Our task is to find, among 11 crystals that contain phosphorus, a crystal whose density is 2.845 g/cm³, within 0.200 g/cm³. Each candidate is calculated in turn with rev-vdW-DF2, using VASP. For every candidate the mean atomic mass is known beforehand, and we list it below.

| candidate | structure | mean atomic mass (u) |
|---|---|---|
| WPCl | P-6m2 | 83 |
| TiP2O6F2 | P-3m1 | 22 |
| SiPbAsP | R3m | 85 |
| Ti2SbP2 | P6_3/mmc | 56 |
| Sb2PCl | P3m1 | 77 |
| GaBP2 | P-6m2 | 36 |
| B2PN | C2/m | 17 |
| MnRuP2 | P2_1/m | 54 |
| FeP | Pnma | 43 |
| FeCoPI | Pmm2 | 68 |
| B4P3N | Imm2 | 19 |

Among crystals that contain phosphorus, a higher mean atomic mass has mostly gone together with a higher density in earlier results, and this guides our choice.

We begin with SiPbAsP, for which the calculation gives 6.034 g/cm³. The value lies above the target. Moving to a lower mean atomic mass, we calculate MnRuP2, whose mean atomic mass is 54 u, and get 7.317 g/cm³. The value for MnRuP2 lies further from the target, which the rule of thumb did not predict. So the mean atomic mass is not all that matters, and we go on. Since we are above the target, we choose a crystal with a lower mean atomic mass. B2PN, at 17 u, gives 2.267 g/cm³. Joining the last two results by a straight line, we expect the target at a mean atomic mass near 21 u. The closest remaining candidate is TiP2O6F2 (22 u), which gives 2.866 g/cm³. This crystal meets the requirement, which completes the search.